### Finding the biaxial strain in the (001) plane at which CoNi3Si2Ge2 (Pm) reaches a target mean nearest-neighbour distance

Target: a mean nearest-neighbour distance of 2.3351 Å for CoNi3Si2Ge2 (Pm), within 0.0006 Å. Setting to vary: biaxial strain in the (001) plane. Each value is calculated with SevenNet-l3i5 in SevenNet. Runs are possible only at 0, +0.5, +1 and +1.5 %.

At 0 %, the first run gives 2.3266 Å. We try +1 % next, because the value is too low and stretching a crystal usually moves its atoms apart. The run gives 2.3352 Å. That is close enough to 2.3351 Å. We stop here. Between the runs, an interpolation puts exactly 2.3351 Å at about +0.988 %.